**Data for crystals that contain germanium: locating a given maximum zone-centre phonon frequency without LO shift**

The aim is to find which of 11 crystals that contain germanium has a maximum zone-centre phonon frequency without LO shift of 164.6 cm⁻¹, to within 20.0 cm⁻¹. The maximum zone-centre phonon frequency without LO shift is calculated with LDA in CP2K, one candidate at a time.

For each candidate, the bulk modulus is already known from previous calculations and is tabulated below.

| candidate | structure | bulk modulus (GPa) |
|---|---|---|
| Si3Ge3N8 | R3 | 235 |
| GeBi2Sb2Te7 | P-3m1 | 44 |
| Ge7C | R3 | 79 |
| GeSnSeS | P3m1 | 32 |
| Ca6GeSnO2 | P4/mmm | 65 |
| GePb2 | fluorite | 49 |
| GePb2Se3 | P-3m1 | 62 |
| Si4GeSn | I-4m2 | 82 |
| GeBi2Te2Se2 | R3m | 44 |
| Si6GeSn5 | Cm | 58 |
| Ge2SeS | P4/mmm | 73 |

For crystals that contain germanium, previous results indicate that the bulk modulus and the maximum zone-centre phonon frequency without LO shift tend to rise together, a higher bulk modulus mostly accompanying a higher maximum zone-centre phonon frequency without LO shift. The next candidate is chosen with this in mind. The first candidate is Si3Ge3N8, with a maximum zone-centre phonon frequency without LO shift of 911.0 cm⁻¹. Too high, so the search moves to a lower bulk modulus. Ca6GeSnO2, at 65 GPa, yields 384.6 cm⁻¹. This is too high, so the next candidate has a lower bulk modulus: GeBi2Sb2Te7, with 44 GPa. It gives 167.7 cm⁻¹. The search therefore ends here, after three runs, with this crystal as the answer.